# Search for a given minimum direct gap in crystals with the fluorite structure

Aim: among 14 crystals with the fluorite structure, find one with a minimum direct gap of 4.2 eV, within 0.2 eV. Candidates are calculated one by one with HSE06@PBE in GPAW. Before these calculations, the crystal structures had been relaxed with PBE.

Each candidate's mean atomic mass is known beforehand and listed below.

\begin{tabular}{lr}
\hline
candidate & mean atomic mass (u) \\
\hline
CdF2 & 50.14 \\
SrF2 & 41.87 \\
MgF2 & 20.77 \\
BaF2 & 58.44 \\
BaI2 & 130.38 \\
PbF2 & 81.73 \\
CaF2 & 26.02 \\
SrI2 & 113.81 \\
ZrO2 & 41.07 \\
HfO2 & 70.16 \\
BaBr2 & 99.05 \\
BaCl2 & 69.41 \\
HgF2 & 79.53 \\
ZnF2 & 34.46 \\
\hline
\end{tabular}

The choice is guided by earlier results for crystals with the fluorite structure: a higher mean atomic mass has mostly come with a smaller minimum direct gap. CaF2 comes first. Its minimum direct gap is 9.5 eV. This is too high. The next candidate should have a higher mean atomic mass. SrI2, at 113.81 u, gives 4.1 eV. With this result the search has found its crystal, after two runs.